Tuning the density of La2IrSn4 (Amm2) by biaxial strain in the (010) plane

This section determines the biaxial strain in the (010) plane at which the density of La2IrSn4 (Amm2) reaches 8.515 g/cm³, within 0.010 g/cm³, using PBEsol calculations in GPAW. Runs can be carried out at 0, +1, +2 and +3 %, and at no other setting.

At +2 %, the initial run gives 8.416 g/cm³.

Physical reasoning fixes the next step. The present value is too low, and stretching a crystal usually lowers its density, so the search continues with +1 %, giving 8.512 g/cm³.

With the result inside the tolerance, the search is complete after two runs.